### Band gap of SiS2 (CdI2 type) as a function of share of S replaced by Se

The target is a band gap of 0.92 eV ± 0.05 eV for SiS2 (CdI2 type). The required share of S replaced by Se is found from rVV10 runs in VASP. The accessible settings are restricted to 0, 25, 50, 87.5 and 100 %.

The run at 0 % returns 1.31 eV. An end setting was tried first, and its result exceeded the target. Settings on one side are left, so 25 % is run next, yielding 0.89 eV. This satisfies the tolerance, and the search is complete after two runs.